### The lattice parameter c of Zr3CN2 (I4/mmm) as the share of Zr replaced by Hf is varied

Using PET-MAD-S 1.6 in UPET, we searched for the share of Zr replaced by Hf at which Zr3CN2 (I4/mmm) has a lattice parameter c of 13.9254 Å, within 0.0090 Å. Only 0, 33.3, 50, 83.3 and 100 % are available as settings for the runs.

The run at 83.3 % gives 13.7934 Å. The value falls short of the target. A second run at 100 % gives 13.7472 Å. From a straight line through the last two results, the target lies at about 36 %. At 33.3 %, the closest setting, the value is 13.8789 Å. A straight line through the last two runs reaches the target at about 10 %. The nearest available setting is 0 %, which gives 13.9272 Å. The search stops here, since the result matches 13.9254 Å within the tolerance.